LiAl (Fd-3m): the biaxial strain in the (111) plane that gives a wanted volume per atom

Using MACE 0.3.16 and MACE-MPA-0, we sought the biaxial strain in the (111) plane at which the volume per atom of LiAl (Fd-3m) comes to 15.7 Å³, with a tolerance of 0.1 Å³. Runs are available only at -2, -1, 0, +1 and +2 %.

First result: 16.2 Å³, at +1 %. The current value is too high. Stretching a crystal usually gives it more volume, so 0 % is the next choice, and it gives 15.9 Å³. A straight line through the last two runs reaches the target near −0.7 %. The nearest available setting, −1 %, gives 15.7 Å³. The result is within tolerance, which ends the search after three runs.

Every run, listed in the order it was made:

| strain (%) | volume per atom (Å³) |
|---|---|
| 1 | 16.2 |
| 0 | 15.9 |
| −1 | 15.7 |